## The lattice parameter a of SrO (rock salt) and the pressure that delivers it

The question is simple: for which pressure does the lattice parameter a of SrO (rock salt) come to 4.8664 Å, within a margin of 0.0100 Å? Calculations with rigid-ion Morse in LAMMPS 22 Jul 2025 supply the answer. Only certain settings are open to the calculations here, namely 0, 5, 10 and 20 GPa.

A first calculation at 0 GPa comes out at 5.1453 Å. At this point the value is too high. It is well established that pressure usually shortens the lattice parameters, so 5 GPa is the sensible next step. It gives 5.0487 Å. A straight line through the last two runs reaches the target at about 14.4 GPa. The nearest available setting is 10 GPa, which gives 4.9741 Å. Drawing a straight line through the two most recent results puts the target near 17.2 GPa. We run at 20 GPa, the closest setting on offer, and get 4.8611 Å. That lies within the tolerance, and no further runs are needed.

For reference, all the runs are gathered in the table that follows, in the order they were made.

```
pressure (GPa)   a (Å)
0               5.1453
5               5.0487
10              4.9741
20              4.8611
```